It is to be found which of 13 crystals of space group P3m1 that contain carbon reaches a density of 9.82 g/cm³ to within 0.30 g/cm³. For this, LDA calculations in GPAW are run on one candidate at a time.

For all candidates, the mean atomic mass is known in advance. The values are given in the following table.

| candidate | mean atomic mass (u) |
|---|---|
| GePbCS | 81.0 |
| Si2GeSnC2 | 45.3 |
| GeSiC2 | 31.2 |
| SnPbCS | 92.5 |
| NbMoSiC | 57.2 |
| Si7C | 26.1 |
| VWMoC | 85.7 |
| GePb6C5 | 114.7 |
| Ge6SnC | 70.8 |
| HfTaNbC3 | 81.4 |
| Ti2Cr2SiC3 | 33.0 |
| Ta2GeSnC2 | 96.2 |
| HfTiC2 | 62.6 |

Earlier results for crystals of space group P3m1 that contain carbon show that those with a higher mean atomic mass mostly have a higher density. This trend is used to guide the choice of candidates.

A first calculation was made for SnPbCS, giving 6.83 g/cm³. To bring the result up, a candidate with a higher mean atomic mass is needed. The next calculation is for GePb6C5, with a mean atomic mass of 114.7 u, and gives 9.73 g/cm³. The search was completed after two runs: GePb6C5 gives 9.73 g/cm³, within the tolerance.